Our task is to find, among 13 crystals that contain nitrogen, a crystal with a density of 5.952 g/cm³, within 0.100 g/cm³. Each candidate gets its own LDA calculation in CP2K. We already know the mean atomic mass of every candidate, so we list it here:

| candidate | mean atomic mass (u) |
|---|---|
| GaIn2N3 (Cmc2_1) | 57 |
| In3P2N (I-4m2) | 70 |
| Al2GaAsN4 (Pm) | 32 |
| Ga4SbN3 (P3m1) | 55 |
| AlInSb2N4 (P-4m2) | 55 |
| ZrMoN2 (P-3m1) | 54 |
| GaAlN2 (Cm) | 31 |
| AlIn3N4 (Pm) | 53 |
| AlGaB2N4 (Pmm2) | 22 |
| Ti3NO3 (R-3m) | 29 |
| B4PN3 (P-43m) | 15 |
| ScAlIn4N6 (P3m1) | 51 |
| NaNO3 (R-3c) | 17 |

For crystals that contain nitrogen, earlier results tell us something useful: when the mean atomic mass is higher, the density is mostly higher too. So we let the mean atomic mass steer the search.

1. We try AlIn3N4 first and find 6.399 g/cm³.
2. The result is above the target, so we go for a lower mean atomic mass. With ScAlIn4N6, at 51 u, we get 6.004 g/cm³.

That matches what we want, so this crystal is our answer.